Worked problem: a target Young's modulus among crystals of two elements

The task is to find, among 12 crystals of two elements, one with a Young's modulus of 67.2 GPa within 8.0 GPa. Each candidate is calculated in turn with PBEsol in the unnamed plane-wave code. For each candidate, earlier calculations provide the volume per atom:

| candidate | structure | volume per atom (Å³) |
|---|---|---|
| FeGe2 | P4/mmm | 14.1 |
| AuPd | P4/mmm | 15.7 |
| Sn3N4 | I-43d | 14.6 |
| NbNi3 | P6_3/mmc | 11.9 |
| Th2Sn | I4/mcm | 30.0 |
| FeCo3 | Cu3Au type | 10.6 |
| AlCu3 | Cu3Au type | 12.0 |
| Zn2Si | antifluorite | 16.4 |
| V3W5 | Im-3m | 14.6 |
| Ta5Mo3 | P4/mmm | 16.6 |
| LaLu | WC type | 31.1 |
| Ti2O3 | R-3c | 10.2 |

Since earlier results for crystals of two elements mostly pair a larger volume per atom with a lower Young's modulus, this trend directs the search. For Sn3N4, the first candidate, the calculation gives 102.4 GPa. That is too high, so a crystal with a larger volume per atom comes next: Zn2Si, with a volume per atom of 16.4 Å³. It gives 66.5 GPa. Result: Zn2Si has the sought value, 66.5 GPa, found after two runs.